The aim is a mean nearest-neighbour distance of 2.6227 Å, within 0.0400 Å, among 12 crystals that contain tin. Each candidate gets its own PBE calculation in VASP.

Candidates and their known mean atomic mass:

```
candidate    structure  mean atomic mass (u)
LiCuSn2          P-3m1                 76.98
Ti5SnN8           R-3m                 33.58
SnPbBiSb           R3m                164.16
HfZn2SnO6           R3                 52.40
Ti2NbSnO8         Imm2                 36.28
In3Au2Pd2Sn       Pmm2                133.74
CdSn4Te4S          R3m                112.97
SiSnPb              Pm                118.00
Hf3SnPb2O9      P4/mmm                 80.84
Ru2SnSeS2           Pc                 77.32
BaZr2SnO6         Amm2                 53.45
Si4GeSnC4         Imm2                 35.17
```

For crystals that contain tin, past results show a higher mean atomic mass usually together with a larger mean nearest-neighbour distance. Candidates are picked accordingly.

For Hf3SnPb2O9, the first candidate, the calculated mean nearest-neighbour distance is 2.2437 Å. The result lies below the target, so the search moves to a higher mean atomic mass. SiSnPb, at 118.00 u, gives 2.6477 Å. That matches the target within tolerance, and the search ends with this crystal.